Among 12 crystals that contain germanium, is there one whose minimum direct gap comes to 1.01 eV, within 0.10 eV? The minimum direct gap of each candidate is worked out in turn, using rVV10 in VASP 6.6.1. Earlier calculations already give the volume per atom of each candidate, as the table below shows.

```
candidate          volume per atom (Å³)
GeSnF4 (P2_1)                      16.2
GeBi3SbSe7 (P3m1)                  28.6
Zr2SiGeO8 (I-4m2)                  11.7
Ge4TeSeS2 (Pm)                     25.0
GeSnO2 (Pmn2_1)                    18.6
SiGeSn2O8 (I-4m2)                  11.6
GeSnO2 (P4mm)                      16.8
Ge4Se3S (Pm)                       24.4
Y2Ge2Te5 (P-3m1)                   32.3
ScGe2SbSe5 (P3m1)                  25.2
In2Ge2O5 (P-3m1)                   14.0
ZrGeN2 (R-3m)                      13.4
```

Earlier results for crystals that contain germanium show that those with a larger volume per atom mostly have a smaller minimum direct gap, which helps to guide the choice.

Beginning with GeSnF4, we obtain a minimum direct gap of 4.02 eV.

Too high, so we turn to a larger volume per atom, choosing Y2Ge2Te5 (32.3 Å³), which gives 0.90 eV.

Since the value is below the target, a crystal with a smaller volume per atom comes next. GeBi3SbSe7, whose volume per atom is 28.6 Å³, yields 0.16 eV.

GeBi3SbSe7 goes the wrong way, which shows that the volume per atom alone does not decide the outcome. The search continues. To bring the value up, the next choice has a smaller volume per atom: Ge4Se3S, at 24.4 Å³, giving 1.06 eV.

With that result, the search has found its crystal, after four runs.